For AlAgS2 (P3m1), the strain along [11-20] under uniaxial stress is varied until the volume per atom equals 17.84 Å³ within 0.01 Å³. Each run is a PBEsol calculation in VASP. Only the settings -1, -0.5, 0, +0.5 and +1 % can be run.

A first calculation at 0 % returns 17.86 Å³.

Stretching a crystal usually gives it more volume. With the value too high, this points to -0.5 % as the next setting. Result: 17.81 Å³. The results for the adjacent settings -0.5 % and 0 % enclose 17.84 Å³, yet each lies outside the tolerance. The closest result belongs to 0 % and amounts to 17.86 Å³. Joining the two results by a straight line gives an estimate of about -0.20 % for the target.